## Which of the crystals of space group Fmm2 has the wanted net spin moment per atom?

PBE+U calculations in VASP, done one candidate at a time, are used to find which of 8 crystals of space group Fmm2 has a net spin moment per atom within 0.020 μB of 0.625 μB.

For each candidate, the volume per atom is available from earlier calculations:

| candidate | volume per atom (Å³) |
|---|---|
| Sr4Co6MoO16 | 17.3 |
| Sr2CaMn3O9 | 11.4 |
| GdCr10Ga3C | 13.7 |
| EuGa3Ni10 | 13.3 |
| Cd4Fe6SbO12 | 18.1 |
| Ba4Ni6MoO16 | 18.5 |
| Cd4Co6MoO16 | 16.4 |
| Sr4ScMn2O9 | 13.9 |

Among crystals of space group Fmm2, a larger volume per atom has mostly gone with a smaller net spin moment per atom in earlier results. This guides which candidate to try next.

Cd4Co6MoO16 is the first candidate. Its result is 0.000 μB. The result is too low. Going to a smaller volume per atom leads us to Sr2CaMn3O9 (volume per atom 11.4 Å³), with a result of 0.622 μB. That is within the tolerance, so the search ends with this crystal.